For FeCoNi2 (Pmm2), a volume per atom of 11.360 Å³ is wanted, with a tolerance of 0.020 Å³. The biaxial strain in the (100) plane is changed from run to run, and the volume per atom is calculated each time with MACE-MPA-0 in MACE 0.3.16. It should be kept in mind that runs are possible at -2.4, -1.2, 0, +1.2 and +2.4 % and at no other settings.

To begin with, a calculation is made at 0 %. It gives 11.210 Å³.

So far the result is too low. It is known that stretching a crystal usually gives it more volume. Accordingly, +2.4 % is tried next, and 11.421 Å³ is obtained.

From the last two runs, a straight line gives about +1.7 % for the target. The closest available setting, +1.2 %, is chosen, and 11.321 Å³ is found.

The search ends here without success. Between +1.2 % and +2.4 % there is no further setting, and the target of 11.360 Å³ is passed somewhere between their results, yet both lie outside the tolerance. +1.2 % gives the nearest value, 11.321 Å³. Interpolating linearly, about +1.7 % would be needed.

A complete list of the runs, in the order in which they were made, is given below.

| strain (%) | volume per atom (Å³) |
|---|---|
| 0 | 11.210 |
| 2.4 | 11.421 |
| 1.2 | 11.321 |